For GaP (wurtzite), the biaxial strain in the (0001) plane is varied until the maximum zone-centre phonon frequency without LO shift reaches 377.4 cm⁻¹ within 0.5 cm⁻¹, with each run calculated by r2SCAN in the unnamed code. At settings other than -1.5, -0.75, 0, +0.75 and +1.5 %, no runs could be done.

We start at 0 %, which gives 375.0 cm⁻¹.

This lies below the target. To find out which way to go, a second run is made at −1.5 %, and it gives 380.3 cm⁻¹.

A linear estimate from the last two runs puts the target at about −0.68 %, so the next run is at −0.75 %, the nearest setting available. It gives 377.6 cm⁻¹.

This meets the target within the tolerance, which ended the search.